The task is to find the pressure at which FeSe2 (Pnnm) has a volume per atom of 16.243 Å³, to within 0.040 Å³. The volume per atom is calculated with r2SCAN in GPAW. We are restricted to runs at 0, 2, 4 and 6 GPa.

A first run is made at 0 GPa, and it gives 16.498 Å³. The value so far is too high. Since pressure lowers the volume per atom, the next setting to try is 4 GPa, which gives 16.012 Å³. A linear estimate based on the last two runs gives about 2.1 GPa. Running at the nearest setting, 2 GPa, yields 16.245 Å³. Since this value lies within the tolerance, no further run is needed.